Our goal is a density of 3.198 g/cm³, within 0.300 g/cm³, among 9 crystals that contain nitrogen. We compute the density of one candidate after another with r2SCAN in the unnamed code.

The table lists the mean atomic mass of each candidate, which we already know.

```
candidate	structure	mean atomic mass (u)
H4NF	P6_3mc	6.2
Ga3SbAsPN2	Cm	58.1
ZrTiW2N2	Amm2	89.1
HfTi3N4	Cmmm	47.3
Zr2AlN	P6_3/mmc	55.9
Cu2HN	R3m	35.5
TaMo2CN2	P3m1	68.8
Lu3N2	R-3m	110.6
Hf2TaC2N	P3m1	96.0
```

Earlier results for crystals that contain nitrogen show that those with a higher mean atomic mass mostly have a higher density. We use this to guide the choice. First we calculate TaMo2CN2, which gives a density of 10.946 g/cm³. Since the value lies above the target, we move to a lower mean atomic mass and take H4NF, at 6.2 u. It yields 1.011 g/cm³. The result falls short, so we pick Cu2HN, whose mean atomic mass is higher at 35.5 u. We obtain 6.147 g/cm³. With a target of 3.198 g/cm³, the results and the search rule bound the mean atomic mass below by 6.2 u and above by 35.5 u. No untried candidate lies within these bounds, so the search stops after three runs without a result. The closest result is that of H4NF, 1.011 g/cm³.